**Adjusting the isotropic strain to reach a target shortest interatomic distance in Pb (fcc)**

At which isotropic strain does the shortest interatomic distance of Pb (fcc) reach 3.514 Å, within 0.004 Å? To answer this I ran calculations with PBEsol in the unnamed plane-wave code. As it stands, we can compute results at -3, -2.5, -2, -1.5, -1, -0.5, 0, +0.5, +1, +1.5, +2, +2.5 and +3 % and at no other settings.

The calculation at 0 %, the first of the series, gave 3.489 Å. It is known that stretching the lattice lengthens the bonds. As the value was too low, the next run used +1.5 %, and the result was 3.541 Å. A linear estimate from the last two runs places the target at about +0.72 %. I ran the nearest available setting, +0.5 %, and obtained 3.506 Å. With the target between the values at +0.5 % and +1.5 %, I chose +1 % in between. It gave 3.524 Å. The search ends without a suitable setting. Between the neighbouring settings +0.5 % and +1 %, the results enclose 3.514 Å, yet both fall outside the tolerance. The nearest is +0.5 %, at 3.506 Å, and linear interpolation places the target at roughly +0.72 %.